The goal is a transverse speed of sound of 1.8 km/s, to within 0.1 km/s, among 11 crystals that contain zinc. Candidates are calculated one after another with PET-MAD-S 1.6+D3(BJ) in UPET. For every candidate, the mean nearest-neighbour distance is already available from previous calculations and is listed below.

```
candidate	structure	mean nearest-neighbour distance (Å)
Zn4HgTe5	Imm2	2.65
BaZnPF	P4/nmm	2.54
ZnHg3SeS3	Pm	2.45
ZnCdGeS4	Imma	2.42
MgZn4Se2S3	R3m	2.36
ZnMoN2	P6_3/mmc	2.12
ZnAlPS	R3m	2.31
ZnAlInS4	I-4	2.30
Zn3HgSe2S2	Pmm2	2.40
Zn7Se2S5	I-4m2	2.34
ZrZn4SiGeSnN8	P1	1.89
```

The mean nearest-neighbour distance serves as a guide here, since earlier results for crystals that contain zinc show that a larger mean nearest-neighbour distance mostly comes with a lower transverse speed of sound.

The calculation for Zn7Se2S5, the first candidate, yields 2.7 km/s. Since that is too high, BaZnPF, with a larger mean nearest-neighbour distance of 2.54 Å, is next. Result: 2.6 km/s. The result is above the target. We move to a larger mean nearest-neighbour distance and take Zn4HgTe5 (2.65 Å), which gives 1.8 km/s. That is the crystal sought. Search complete after three runs.